The target is a mean nearest-neighbour distance of 1.772 Å for Al2InBN4 (P-42m), within 0.001 Å. I varied the strain along [001] under uniaxial stress and calculated each setting with PBEsol in Quantum ESPRESSO 7.5. Any run would have to use one of -2, -1, 0, +1 and +2 %.

At 0 %, the first result is 1.770 Å.

Right now the value is too low. Since stretching a crystal usually moves its atoms apart, I moved to +1 %. The value there is 1.772 Å.

That is close enough to the target of 1.772 Å, and I stopped there.